Matching a wanted elastic constant C33 within a set of crystals that contain cobalt

The aim is to find, among 10 crystals that contain cobalt, a crystal whose elastic constant C33 is 38.89 GPa to within 1.00 GPa. Candidates are calculated one after another using rVV10 in the unnamed code. Previous calculations give the following volumes per atom for the candidates.

| candidate | structure | volume per atom (Å³) |
|---|---|---|
| ZnCoSe2 | P-4m2 | 21.681 |
| CoCl2 | R-3m | 20.811 |
| Co3IrSi4 | R3 | 11.783 |
| TiCoCl6 | R3 | 22.824 |
| CoCuSe2 | P-4m2 | 19.652 |
| Ga2CoS4 | P-3m1 | 19.681 |
| CoCl2 | CdI2 type | 20.686 |
| CdCoSe2 | P-4m2 | 24.255 |
| CrCo2S4 | P-42m | 18.992 |
| Co2CCl2 | P-3m1 | 13.935 |

For crystals that contain cobalt, previous results indicate that the elastic constant C33 is mostly lower where the volume per atom is larger. The choice of candidates is guided accordingly.

1. The search starts with CdCoSe2, and the result is 24.64 GPa.
2. The result is too low, so a crystal with a smaller volume per atom is taken next: TiCoCl6, with a volume per atom of 22.824 Å³. It gives 31.99 GPa.
3. A linear estimate places the target at a volume per atom of about 21.481 Å³. The closest remaining choice, ZnCoSe2 with 21.681 Å³, returns 31.02 GPa.
4. The value for ZnCoSe2 runs counter to the rule of thumb, moving away from the target. Volume per atom is therefore not the sole guide, and further candidates are considered. Since the value falls short of the target, the next candidate has a smaller volume per atom. This is CoCl2 (R-3m) (20.811 Å³), which yields 34.26 GPa.
5. From the last two results, a straight line indicates a volume per atom of roughly 19.568 Å³. CoCuSe2, whose volume per atom of 19.652 Å³ is nearest among those left, gives 39.44 GPa.

This candidate satisfies the target within the tolerance, which completes the search after five runs.